We look for a mean nearest-neighbour distance of 2.200 Å, within 0.030 Å, among 13 crystals that contain aluminium. Each candidate is calculated separately. The method is PBEsol, the unnamed program. We start from the mean atomic mass, which is known for all candidates:

| candidate | structure | mean atomic mass (u) |
|---|---|---|
| Al2Ru | Cmcm | 51.68 |
| Al4NiIr2Ru | R-3m | 81.52 |
| Al2InB3As6 | Cm | 54.23 |
| Al3InAs4 | Pmm2 | 61.93 |
| Al3Ga3SbAs5 | P3m1 | 65.54 |
| YSc3Al4In4N12 | P3m1 | 39.96 |
| Ba2AlOsO6 | Fm-3m | 58.79 |
| InAlSb2 | Pmc2_1 | 96.33 |
| InAlSb2 | P3m1 | 96.33 |
| Al4W5 | P-3m1 | 114.13 |
| LaScAl2O6 | I-42m | 33.38 |
| ZnAlNO | Pca2_1 | 30.59 |
| Hf2Al3Ni | R-3m | 82.77 |

Among crystals that contain aluminium, a higher mean atomic mass mostly goes with a larger mean nearest-neighbour distance. Earlier results show this. It guides our choice.

We begin with Al4W5 and obtain 2.607 Å. The result is too high. A crystal with a lower mean atomic mass should help. We choose Al4NiIr2Ru, at 81.52 u, and get 2.534 Å. This is too high. So we pick a crystal with a lower mean atomic mass: Al2Ru, with 51.68 u. It gives 2.568 Å. The rule of thumb did not work for Al2Ru. Its result lies further from the target. The mean atomic mass is only part of the story. We go on. A candidate with a lower mean atomic mass should bring the value down. The next one is ZnAlNO, whose mean atomic mass is 30.59 u, and it gives 1.870 Å. The straight line through the last two results reaches the target at a mean atomic mass of about 40.56 u, and YSc3Al4In4N12 (39.96 u) is closest among those left. It gives 2.171 Å. So this is the crystal we were looking for.